Searching crystals that contain magnesium for a target effective hole mass

This search covers 11 crystals that contain magnesium. The goal is an effective hole mass of 0.360 mₑ within 0.010 mₑ, and candidates are calculated one after another using r2SCAN in GPAW. The structures used here were first relaxed with PBEsol. The tabulated values were then calculated on those fixed structures. From earlier calculations, the minimum direct gap of each candidate is already known:

| candidate | structure | minimum direct gap (eV) |
|---|---|---|
| MgZn2TeS2 | P3m1 | 1.0 |
| MgZnSe2 | P3m1 | 2.3 |
| MgO | wurtzite | 4.2 |
| Mg3Zn2CdS6 | P3m1 | 2.6 |
| Mg3Te2Se | P-6m2 | 1.9 |
| MgCdTe2 | P3m1 | 1.9 |
| MgZn3Se4 | I-42m | 2.2 |
| Mg4TeSeS2 | P3m1 | 2.1 |
| MgCd3Te2Se2 | Pm | 1.0 |
| MgCd3Se2S2 | Cm | 1.5 |
| MgGaInTe4 | I-4 | 1.7 |

For crystals that contain magnesium, previous results indicate that the effective hole mass mostly rises with the minimum direct gap: a larger minimum direct gap tends to mean a larger effective hole mass. The choice of candidate follows this trend. We start with MgO. It gives 1.079 mₑ. Since the value is too high, the next choice is MgCd3Se2S2, whose minimum direct gap of 1.5 eV is smaller. It yields 0.358 mₑ. That result is within the tolerance, so this crystal is the one sought.